**Finding the biaxial strain in the (0001) plane at which Al4Se3S (P3m1) reached a chosen band gap**

The task was to find the biaxial strain in the (0001) plane that brought the band gap of Al4Se3S (P3m1) to 1.127 eV, within 0.020 eV. Each run was a PBE+D3(BJ) calculation done in GPAW 26.7.0. We could only run calculations at -3, -1.5, 0, +1.5 and +3 %, so we limited the search to these settings.

As a starting point we chose -1.5 %. The result was 1.321 eV.

The result was too high. With only one point we could not know which way to go, so a second run at +1.5 % followed. It gave 1.127 eV.

The value lay within the tolerance, and the search was complete after two runs.